The aim is to find which of 15 crystals that contain phosphorus has a band gap of 1.25 eV to within 0.06 eV. Candidates are taken one at a time and calculated with PBEsol+D3(BJ) in PySCF. All structures used here were first relaxed with PBE.

For every candidate we already know the mean atomic mass, as listed below.

```
candidate	mean atomic mass (u)
Al4B2Sb4AsP (P3m1)	60.2
AlIn3As2P2 (R3m)	72.9
Al4Sb3P (P-43m)	63.0
Ga3In3SbAs2P3 (Pm)	76.5
AlGaSbP (R3m)	62.4
GaAlP2 (P-4m2)	39.7
Al4In2Sb4AsP (P3m1)	77.5
Ga3In3SbP5 (Pm)	69.2
Al4Sb2AsP (P-42m)	57.2
Cd2P3Cl (C2/c)	58.9
InP (zinc blende)	72.9
Al4SbAs2P (P-42m)	51.3
Cd4P6ICl (C2)	66.5
Al4As3P (P-43m)	45.5
GaAlP2 (R3m)	39.7
```

In crystals that contain phosphorus, as earlier results show, the band gap mostly decreases as the mean atomic mass becomes higher. This served as our guide in the search.

The first candidate is InP, and its band gap comes out as 0.35 eV. Since the value is too low, the next choice is Al4SbAs2P, with a lower mean atomic mass of 51.3 u. Its result is 0.49 eV. Too low, so we move to a lower mean atomic mass. The candidate GaAlP2 (P-4m2) has 39.7 u and gives 1.52 eV. A linear estimate from the last two results gives a mean atomic mass of about 42.7 u. The closest remaining candidate is Al4As3P, at 45.5 u. It gives 1.25 eV. This crystal therefore meets the requirement, which completes the search after four runs.